We want to find the biaxial strain in the (001) plane at which SiGe3Sn2 (Imm2) has a volume per atom of 24.79 Å³, give or take 0.03 Å³. To get there we run LDA calculations in CP2K 2026.2. The settings we can run are -1, -0.5, 0, +0.5 and +1 %, and those are the only ones available to us.

At +1 %, our first calculation comes out at 25.23 Å³. Here the physics tells us where to go: stretching a crystal usually gives it more volume. Our value is too high, so we step to +0.5 % and get 25.08 Å³.

If we draw a straight line through the last two points, it hits the target near -0.47 %. So we run at -0.5 %, the closest available setting, and get 24.77 Å³. Close enough, so no further runs are needed.

Laid out in order, the runs look like this.

\begin{tabular}{lr}
\hline
strain (\%) & volume per atom (Å³) \\
\hline
1 & 25.23 \\
0.5 & 25.08 \\
-0.5 & 24.77 \\
\hline
\end{tabular}